At which strain along [110] under uniaxial stress does the transverse strain of AlP (zinc blende) come to 0.220 %, within 0.040 %? Calculations with PET-OMAD-S in UPET 0.3.1 are used to answer this. Calculations are available only at the following settings: -1.6, -0.8, +0.8 and +1.6 %.

The first run, at +0.8 %, gives -0.229 %. Because a crystal that is stretched in one direction usually shrinks across it, a value that is too low points the search towards -1.6 %, where the result is 0.415 %. A linear estimate based on the last two runs gives about -0.87 %. Taking the nearest available setting, -0.8 %, the result is 0.203 %. This value is acceptable, being within the tolerance, and the search concludes with three runs in all.